V2AlC (P6_3/mmc): search over biaxial strain in the (0001) plane for a target strain normal to the plane

Aim of this series: the biaxial strain in the (0001) plane giving V2AlC (P6_3/mmc) a strain normal to the plane of 0.6 % within 0.1 %, found from runs with r2SCAN in GPAW. We could run the calculations at -2, -1, +1 and +2 %, and at no other settings.

Started at -2 %. Result: 1.2 %. Since the value was too high and a crystal that is stretched in a plane usually gets thinner across it, the setting was moved to +1 %. That run gave -0.6 %. A linear estimate placed the target at about -1.0 %. The run was made at -1 % instead, as the nearest possible setting, and gave 0.6 %. The run at -1 % gave 0.6 %, which met the target of 0.6 %. This took three runs.